The aim is to identify which of 13 crystals that contain sulfur has a density of 5.060 g/cm³, within 0.080 g/cm³. The density is calculated for one candidate at a time, using Stillinger-Weber in LAMMPS. The mean atomic mass is already known for each candidate and is listed in the following table.

| candidate | mean atomic mass (u) |
|---|---|
| Cd6TeSe2S3 (Cm) | 88.0 |
| ZnHgS2 (P-4m2) | 82.5 |
| Zn3Hg3Te2Se3S (P31m) | 110.2 |
| CdHg3Te3S (R3m) | 141.1 |
| Zn4Te3S (Cm) | 84.5 |
| ZnCd4Te2Se2S (Cm) | 96.0 |
| Zn3Cd5SeS7 (P3m1) | 66.3 |
| Zn4TeSeS2 (P1) | 66.5 |
| Cd3HgSeS3 (Pm) | 89.1 |
| Zn4Te2SeS (Cm) | 78.5 |
| Zn6Te4SeS (C2) | 84.5 |
| Cd4Te2SeS (P3m1) | 102.0 |
| Zn4CdS5 (P3m1) | 53.4 |

In earlier results for crystals that contain sulfur, those with a higher mean atomic mass have mostly shown a higher density. The search makes use of this relation when selecting candidates.

1. The first candidate is Cd6TeSe2S3, whose density comes out as 5.381 g/cm³.
2. This is too high, so a crystal with a lower mean atomic mass is chosen next: Zn4Te2SeS, with a mean atomic mass of 78.5 u. It gives 5.242 g/cm³.
3. From the last two results, a linear estimate indicates a mean atomic mass of approximately 66.1 u. The next candidate is therefore Zn3Cd5SeS7 (66.3 u), with the result 4.763 g/cm³.
4. A straight line through the last two results places the target at a mean atomic mass of about 73.9 u. Of the remaining candidates, Zn4TeSeS2 comes closest, at 66.5 u, and gives 4.829 g/cm³.

The search ends without a match. Based on the results so far and the rule that guided the search, the wanted crystal should have a mean atomic mass between 66.5 u and 78.5 u, but none of the remaining candidates falls in that interval. After four runs, the closest result was that of Zn4Te2SeS, at 5.242 g/cm³.